Picking one of the crystals of space group C2/m by its minimum direct gap

The task was to find a crystal with a minimum direct gap of 2.28 eV, within 0.10 eV, among 14 crystals of space group C2/m. Calculations used TPSS in VASP, one crystal after another. We did not relax the structures here. That had been done earlier with r2SCAN.

The mean atomic mass did not need calculating. It was known for all candidates, as follows.

| candidate | mean atomic mass (u) |
|---|---|
| ZrO2 | 41 |
| KSb2 | 94 |
| Si3Sn2 | 64 |
| YGaO3 | 41 |
| TiGe3O8 | 33 |
| HfMoN2O2 | 56 |
| HfSi3S8 | 43 |
| Ge3SnO8 | 39 |
| CdSnO3 | 56 |
| Si3Ge2 | 46 |
| RbSb2 | 110 |
| TiO2 | 27 |
| SiGe3O8 | 31 |
| BaBiO3 | 79 |

We relied on a trend seen in crystals of space group C2/m. Where the mean atomic mass was higher, the minimum direct gap was mostly smaller. The next candidate was picked on that basis.

The first candidate was HfMoN2O2. Its minimum direct gap came out as 1.08 eV.

Below the target. A crystal with a lower mean atomic mass was needed. We took TiGe3O8 (33 u), which gave 2.08 eV.

Fitting a straight line to the last two results gave a mean atomic mass of about 28 u. The next run was on TiO2, with 27 u. The value was 3.04 eV.

We drew a straight line through the last two results. It reached the target at a mean atomic mass of about 32 u. The closest remaining candidate was SiGe3O8 (31 u). It gave 2.59 eV.

The search ended without a match. The results so far and the search rule put the wanted mean atomic mass between 31 u and 33 u. No untried candidate lay in that range. The closest result was that of TiGe3O8, at 2.08 eV.